# Strain along [001] under uniaxial stress as a control on the minimum direct gap of TaNO (P2_1/c)

The aim here is to find the strain along [001] under uniaxial stress at which TaNO (P2_1/c) attains a minimum direct gap of 2.101 eV, to within 0.010 eV. The minimum direct gap is computed with PBE in VASP. No settings other than -3.6, -2.4, -1.2 and 0 % were considered in the runs.

Starting at -3.6 %, the result is 1.936 eV. Starting from an end setting, the search obtained a value below the target, so only settings on the opposite side remain under consideration. Of these, -2.4 % is taken next and gives 2.030 eV. A linear estimate from the last two results places the target near -1.5 %. We therefore run at -1.2 %, the closest available setting, and obtain 2.105 eV. With the result now inside the tolerance, the search ends. It required three runs in all.

For reference, all of these runs are collected in the following table in the order they were made.

| strain (%) | minimum direct gap (eV) |
|---|---|
| -3.6 | 1.936 |
| -2.4 | 2.030 |
| -1.2 | 2.105 |